There are 12 crystals of space group Cm to choose from. We want one with a band gap of 1.35 eV, give or take 0.05 eV. We calculate one candidate at a time with optB88-vdW in CP2K. The relaxation of the structures was done beforehand, with PBEsol.

Below is the known mean atomic mass for each candidate.

| candidate | mean atomic mass (u) |
|---|---|
| InAlN2 | 42.45 |
| Al7GaSb4As4 | 65.33 |
| B6AsP2N3 | 20.31 |
| Al2In3BN6 | 41.11 |
| MgZn3O4 | 35.56 |
| GeSnSb4Se8 | 93.58 |
| In5Ag3Au2Bi2 | 142.47 |
| B6As2PN3 | 23.97 |
| Sc3Al2BN6 | 23.64 |
| GeSnBi2Te5 | 138.59 |
| Ge2Sb2Te5 | 114.09 |
| Si4SnC5 | 29.11 |

The choice was guided by earlier results for crystals of space group Cm. In that group, those with a higher mean atomic mass mostly have a smaller band gap.

Our first candidate is GeSnSb4Se8, with a calculated band gap of 0.00 eV.

That value is too low. We move to a lower mean atomic mass and take Sc3Al2BN6, whose mean atomic mass is 23.64 u. The result is 2.25 eV.

A straight line through the last two results puts the target at a mean atomic mass of about 51.62 u. Of the crystals left, InAlN2 comes closest, at 42.45 u. It gives 1.31 eV.

This result is within the tolerance, so the search is over. This is the crystal we wanted.